This memo covers a search through 12 crystals of three elements for a band gap of 0.94 eV, with a tolerance of 0.06 eV. I run r2SCAN+rVV10 calculations in VASP on one candidate at a time. The table below lists the formation energy of each candidate from earlier calculations.

```
candidate     structure  formation energy (eV/atom)
WGeO4              Pnna                      -1.960
Sn8TeSe7             Cm                      -0.441
MgGe5O6            Pmm2                      -1.409
SnTeSe            P-3m1                      -0.127
GeSn2Pb2           Imm2                       0.181
MoSnS4             P2/m                      -0.566
LiAlTe2            P3m1                      -0.698
LiCdAs     half-Heusler                      -0.569
W2Se3S             Pmm2                      -0.691
SrSn3O4              Cm                      -1.687
HfSnS4            P-3m1                      -1.233
AlGaO3             Pnma                      -2.606
```

Earlier results for crystals of three elements show that those with a higher formation energy mostly have a smaller band gap. This relation guides the choice among the candidates.

The first candidate is MoSnS4, with a band gap of 0.00 eV. Below the target, so next comes MgGe5O6, whose formation energy is lower at -1.409 eV/atom. It gives 0.73 eV. The straight line through the last two results meets the target near a formation energy of -1.652 eV/atom, so I ran SrSn3O4, whose formation energy of -1.687 eV/atom is the closest left. It gives 0.92 eV. This crystal meets the criterion, so I stopped after three runs.